We ask which of 11 crystals of two elements has a density of 2.324 g/cm³, within 0.100 g/cm³. We compute the density for one candidate at a time with PBE+D3+SOC in SIESTA 5.4.2.

The table below lists the known mean atomic mass of each candidate.

\begin{tabular}{lr}
\hline
candidate & mean atomic mass (u) \\
\hline
CdBr2 (P6\_3mc) & 90.7 \\
AlN (zinc blende) & 20.5 \\
TeI2 (rutile) & 127.1 \\
AlP (zinc blende) & 29.0 \\
CdI2 (P6\_3mc) & 122.1 \\
CsCl (rock salt) & 84.2 \\
AlAs (zinc blende) & 51.0 \\
AlSb (zinc blende) & 74.4 \\
K2Se (antifluorite) & 52.4 \\
CdCl2 (P6\_3mc) & 61.1 \\
KCl (rock salt) & 37.3 \\
\hline
\end{tabular}

Earlier results for crystals of two elements show that a higher mean atomic mass mostly goes with a higher density. This trend guides the choice of candidates.

1. We start with CsCl, which gives 3.137 g/cm³.
2. Since the value is above the target, we try K2Se, with a lower mean atomic mass of 52.4 u. This gives 2.301 g/cm³.

It matches 2.324 g/cm³ within the tolerance. The search ends after two runs.